For Ca3WO6 (R-3), the pressure is varied until the lattice parameter c comes to 10.46 Å within 0.02 Å, with each run calculated by PBEsol in VASP 6.6.1. Runs are possible only at the following settings: 0, 4, 8 and 16 GPa.

A first run at 0 GPa comes out at 10.95 Å. The value so far is too high. Because pressure usually shortens the lattice parameters, the next run uses 4 GPa, which gives 10.81 Å.

From the last two runs, a straight line puts the target at about 14.0 GPa. Closest to that is 16 GPa, with a result of 10.46 Å. That is close enough to 10.46 Å, and the search stops after three runs.